**Pressure and the lattice parameter c of GaAlP2 (P3m1)**

This section records a search for the pressure at which the lattice parameter c of GaAlP2 (P3m1) equals 6.3046 Å to within 0.0020 Å. All runs used SevenNet-l3i5+D3(BJ) in SevenNet. My runs can be set up at 0, 0.5, 1, 1.5 and 2 GPa and nowhere else.

The first run, at 0 GPa, gives 6.3166 Å. So far the value is too high. Since pressure usually shortens the lattice parameters, I moved to 1 GPa, which gives 6.2957 Å.

A straight line through the last two runs reaches the target at about 0.57 GPa. The nearest setting available is 0.5 GPa, which gives 6.3047 Å. The result meets the target of 6.3046 Å within the tolerance, so the search ends after three runs.

The table below records every run, in the order in which I performed them.

| pressure (GPa) | c (Å) |
|---|---|
| 0 | 6.3166 |
| 1 | 6.2957 |
| 0.5 | 6.3047 |